## A target minimum direct gap among crystals of space group I4_1/amd

Here we have 13 crystals of space group I4_1/amd, and we want the one whose minimum direct gap is 1.590 eV, give or take 0.100 eV. The minimum direct gap of each candidate gets calculated with r2SCAN+rVV10 in VASP, one after the other. Before any of these calculations, the crystal structures had been relaxed with r2SCAN, which is another method. The table gives the mean atomic mass for all the candidates, known beforehand.

| candidate | mean atomic mass (u) |
|---|---|
| LiLuO2 | 53 |
| BaAg2O2 | 77 |
| ScInN2 | 47 |
| ZrO2 | 41 |
| BiVO4 | 54 |
| SrAg2O2 | 67 |
| Ag2PbO2 | 91 |
| LaVO4 | 42 |
| SiO2 | 20 |
| HfO2 | 70 |
| CsReO4 | 64 |
| TiO2 | 27 |
| CaAg2O2 | 58 |

Going by earlier results for crystals of space group I4_1/amd, those whose mean atomic mass is higher mostly have a minimum direct gap that is smaller. That steers the next pick.

First up is CsReO4, at 4.591 eV. That is too high, so a crystal with a higher mean atomic mass comes next: Ag2PbO2, with a mean atomic mass of 91 u. It gives 1.511 eV. So this is the crystal we were looking for.